This search looks for the shear strain between [110] and [001] at which the band gap of BaZrO3 (cubic perovskite) equals 5.39 eV within 0.01 eV. Each run is a HISS+SOC calculation in the unnamed code. For the structures, I used the result of a relaxation with r2SCAN done before these runs. Only the following settings can be used for a run: 0, +1.5, +3 and +4.5 %.

I start at +3 %, which gives 5.32 eV.

The value is below the target. With a single run I cannot tell which direction raises it, so I try +1.5 % next and get 5.39 eV. That is within the tolerance, so the search stops here.